Which of the crystals that contain gallium has the wanted density

The target is a density of 10.2 g/cm³, within 0.3 g/cm³. There are 15 crystals that contain gallium to choose from. Candidates are calculated one by one, using PET-MAD-S 1.6 in UPET.

For each candidate, the mean atomic mass is known in advance. It is shown below.

| candidate | structure | mean atomic mass (u) |
|---|---|---|
| LuGaN2 | P4/mmm | 68.2 |
| Li2Mg4GaAg | P4/mmm | 36.1 |
| RbHf2GaO6 | P4/mmm | 60.8 |
| Ti12GaIn2Sn | P-6m2 | 62.0 |
| GaAuTe2 | I-42d | 130.5 |
| YScGaN3 | C2/c | 40.9 |
| GaIn5SbN5 | P3m1 | 69.6 |
| Al2GaAs2P | I-4m2 | 50.8 |
| AlGaAsP | R3m | 50.7 |
| Al2Ga3InAs4N2 | Cm | 58.8 |
| GaHg | P2_13 | 135.2 |
| LaYGa4Pt4 | P4mm | 128.7 |
| Zn2GaAgSe4 | I-42m | 78.0 |
| GaPb4 | I4/mmm | 179.7 |
| Ga2BP3 | Cmc2_1 | 40.5 |

The choice is guided by earlier results. In crystals that contain gallium, the mean atomic mass and the density mostly rise together. A higher mean atomic mass points to a higher density.

1. LuGaN2 is calculated first. The result is 9.8 g/cm³.
2. That is too low. So the next crystal should have a higher mean atomic mass. The choice is Zn2GaAgSe4, with a mean atomic mass of 78.0 u. It gives 5.5 g/cm³.
3. This step went the wrong way. Zn2GaAgSe4 was chosen for its mean atomic mass, but the result moved away. The mean atomic mass alone does not decide. The search continues. We are too low, which points to a crystal with a higher mean atomic mass. With 135.2 u, GaHg fits, and it gives 10.1 g/cm³.

This is the crystal we were looking for.